### Matching of a target Fermi velocity within a set of crystals of three elements

Calculations with PBEsol in Quantum ESPRESSO are used to find, among 12 crystals of three elements, a crystal whose Fermi velocity equals 2.5 ×10⁵ m/s to within 0.2 ×10⁵ m/s. Only one candidate is calculated at a time.

The candidates are listed below together with their volume per atom, taken from earlier calculations.

```json
[
  {"candidate": "Ni2SbBr", "structure": "P-6m2", "volume per atom (Å³)": 17.1},
  {"candidate": "V2GeSn", "structure": "Pmmm", "volume per atom (Å³)": 15.7},
  {"candidate": "CoNi2Pd", "structure": "P3m1", "volume per atom (Å³)": 11.7},
  {"candidate": "Al2CoCu", "structure": "R3m", "volume per atom (Å³)": 12.9},
  {"candidate": "FeNiMo", "structure": "P3m1", "volume per atom (Å³)": 12.5},
  {"candidate": "MnCoNi2", "structure": "P2/m", "volume per atom (Å³)": 10.7},
  {"candidate": "HfAlAu2", "structure": "Heusler", "volume per atom (Å³)": 17.4},
  {"candidate": "La2HC", "structure": "R-3m", "volume per atom (Å³)": 19.0},
  {"candidate": "TaSiC2", "structure": "P3m1", "volume per atom (Å³)": 12.2},
  {"candidate": "WSiC2", "structure": "R3m", "volume per atom (Å³)": 11.5},
  {"candidate": "La2ZnAu", "structure": "P4/mmm", "volume per atom (Å³)": 25.4},
  {"candidate": "AgAu2Sn", "structure": "F-43m", "volume per atom (Å³)": 18.5}
]
```

In earlier results for crystals of three elements, the volume per atom and the Fermi velocity mostly increase together. This relation, limited to crystals of three elements, served as a guide in the search.

Starting with HfAlAu2, a value of 8.0 ×10⁵ m/s is obtained.

Since the value is too high, the search moves to a smaller volume per atom. For MnCoNi2, with 10.7 Å³, 2.5 ×10⁵ m/s is obtained.

As this value lies within the tolerance of the target, the search among the crystals was concluded with this candidate.